At which pressure does the lattice parameter a of Al2Ga4AsP5 (Pmm2) reach 3.863 Å, within 0.002 Å? This is answered by calculations with MACE-MPA-0+D3(BJ) in MACE 0.3.16. Calculations are available only at the following settings: 0, 1, 2 and 3 GPa.

A first calculation at 0 GPa gives 3.878 Å. The current value is too high, and pressure usually shortens the lattice parameters. Accordingly, 2 GPa is chosen next. It gives 3.850 Å.

A linear estimate gives about 1.1 GPa. The next run uses the nearest available setting, 1 GPa, and yields 3.864 Å. The target is reached within the tolerance after three runs, and the search ends here.